Which of 14 crystals that contain vanadium has a density of 3.96 g/cm³, within 0.10 g/cm³? We calculate the density for one candidate at a time with PBE+D3(BJ) in GPAW.

Each candidate's mean atomic mass is known in advance, as the following table shows.

```
candidate   structure  mean atomic mass (u)
HfVSe3S            Pm                  83.1
VSeS           P6_3mc                  54.0
Zr3V2Se8S2       P3m1                  71.4
Hf2VSe2S4          Cm                  77.1
V3ReSe2S6        P3m1                  57.4
HfVSe4           P2/m                  90.9
VMo3Se8          Pmm2                  80.9
HfVPtSe6         P3m1                  99.8
VSbP2Cl2        P-6m2                  50.9
VPt2Te6          C2/m                 134.1
Zr2VSe3S3        P3m1                  62.9
VPSe4           P-6m2                  66.3
HfTaVSe6         P3m1                  98.2
V2ReWS8         P-6m2                  60.7
```

Earlier work on crystals that contain vanadium suggests a helpful rule for them: where the mean atomic mass is higher, the density is mostly higher as well. This guides the choice. Our first calculation, for HfVPtSe6, yields 7.75 g/cm³. That is too high, so we turn to a crystal with a lower mean atomic mass: VSbP2Cl2, whose mean atomic mass is 50.9 u. It gives 3.89 g/cm³. That settles it: this is the crystal the search set out to find.